Among 13 point defects in crystals that contain cobalt, a crystal with a substitution energy of 2.4 eV is sought, within a tolerance of 0.1 eV. Each candidate is calculated in turn, with PET-OMAD-S in UPET.

The table below lists the change in volume per atom of the candidates, taken from previous calculations.

| candidate | crystal structure | defect | change in volume (%) |
|---|---|---|---|
| Ti4Co7Ge6 | Im-3m | Si-doped, cell of 34 atoms | -0.487 |
| CoGe | P2_13 | Sn-doped, cell of 32 atoms | 1.835 |
| Y2CoAgSb2 | R3m | Pt-doped, cell of 24 atoms | -0.654 |
| CoSnO2 | R-3m | Sb-doped, cell of 28 atoms | 0.396 |
| TiCo2 | cubic Laves | Hf-doped, cell of 24 atoms | 1.334 |
| InCoCuSb | Pmn2_1 | Mg-doped, cell of 32 atoms | -0.286 |
| Zr6In2Co | P-62m | Ta-doped, cell of 27 atoms | -1.070 |
| TiTaCo6 | P4/mmm | Mo-doped, cell of 32 atoms | -0.483 |
| TiCo2NiSi5 | Imm2 | Zr-doped, cell of 36 atoms | 1.548 |
| CoNiSi4 | R-3m | Ga-doped, cell of 24 atoms | 0.763 |
| Ti3Co3SiGe2 | P-6 | Pb-doped, cell of 27 atoms | 3.090 |
| AlCo2Si2 | P-3m1 | Cd-doped, cell of 45 atoms | 1.378 |
| TiCoSi | P-62m | Nb-doped, cell of 27 atoms | 0.523 |

The choice is guided by a trend seen in earlier results for point defects in crystals that contain cobalt: where the change in volume per atom is larger, the substitution energy is mostly higher as well. Starting with Ga-doped CoNiSi4, the result was 0.3 eV. As the value is too low, the search moved to a larger change in volume per atom, choosing Pb-doped Ti3Co3SiGe2 (3.090 %). The calculation gave 2.4 eV. The result matches the target of 2.4 eV, so this is the crystal that was looked for. The search took two runs.